# Finding a target ionisation energy among films with (100) faces

Among 12 films with (100) faces, an ionisation energy of 7.41 eV (tolerance 0.10 eV) is sought. Each candidate is calculated in turn with PBEsol+D3(BJ) using GPAW. The structures used here come from an earlier relaxation with r2SCAN.

The table lists the band gap of every candidate, taken from earlier calculations.

\begin{tabular}{lrrr}
\hline
candidate & crystal structure & film & band gap (eV) \\
\hline
Si5C(100) & I-4m2 & 5.4 Å, H-capped & 0.27 \\
Ga2SeS(100) & Pmn2\_1 & 9.3 Å & 1.10 \\
Ga2AsN(100) & Pmn2\_1 & 5.4 Å & 0.95 \\
Ga5As4P(100) & Imm2 & 7.9 Å & 1.09 \\
Ga3Sb2As(100) & I-4m2 & 4.2 Å & 0.84 \\
SnSiO4(100) & P-42\_1m & 9.1 Å & 2.04 \\
Ga2InSb3(100) & I-4m2 & 8.8 Å & 0.49 \\
AlGaInN3(100) & P2\_1 & 9.8 Å & 1.34 \\
Cd2TeSe(100) & P4/nmm & 8.3 Å & 0.91 \\
Al3As2P(100) & I-4m2 & 8.0 Å & 1.18 \\
GeO2(100) & rutile & 6.6 Å & 2.37 \\
B2Te5(100) & I4/m & 7.6 Å & 0.84 \\
\hline
\end{tabular}

In earlier results for films with (100) faces, the ionisation energy is mostly higher when the band gap is larger. This is used to choose the next candidate.

First calculated: Ga3Sb2As(100), at 4.71 eV.

This is too low, so the next candidate has a larger band gap: SnSiO4(100), with 2.04 eV. It gives 7.35 eV.

With 7.35 eV, SnSiO4(100) meets the target after two runs.